# MoSe2 (P6_3/mmc): the strain along [1-100] under uniaxial stress required for a given volume per atom

Calculations with PBE+D3(BJ) in VASP were used to find the strain along [1-100] under uniaxial stress at which MoSe2 (P6_3/mmc) has a volume per atom of 19.610 Å³, within 0.020 Å³. Calculations are restricted to the settings -2.25, -1.5, -0.75 and 0 %, and no others can be run.

The search was started at −1.5 %, where 19.553 Å³ was obtained. Because the result so far was too low and stretching a crystal usually gives it more volume, 0 % was chosen next. It gave 19.737 Å³. A straight line through the last two results gives about −1.04 % for the target. The nearest available setting is −0.75 %, which gave 19.645 Å³. The search ended without a suitable setting. The results for −1.5 % and −0.75 %, which are neighbours among the available settings, enclose the target of 19.610 Å³, yet both lie outside the tolerance. −0.75 % comes closest, at 19.645 Å³, and linear interpolation between the two gives about −1.04 % for the target.